### Finding the biaxial strain in the (001) plane that gives HfSi2SnO8 (Pm) the right band gap

At what biaxial strain in the (001) plane does HfSi2SnO8 (Pm) arrive at a band gap of 2.08 eV, give or take 0.01 eV? The search below answers this with AM05 calculations in SIESTA 5.4.2. Before these calculations, the crystal structures had been relaxed with a different method, PBEsol. Runs are available at 0, +1, +2 and +3 % and at no other settings.

A first calculation at 0 % yields 2.14 eV.

The search began at the edge of the range, where the result turned out too high. That narrowed the options to settings on one side only, and the following run, with +1 %, gives 2.11 eV.

Fitting a straight line to the last two points puts the target near +2.0 %. At +2 %, the nearest setting available, the result is 2.09 eV.

With that, the target of 2.08 eV is met within the tolerance, and three runs turned out to be enough.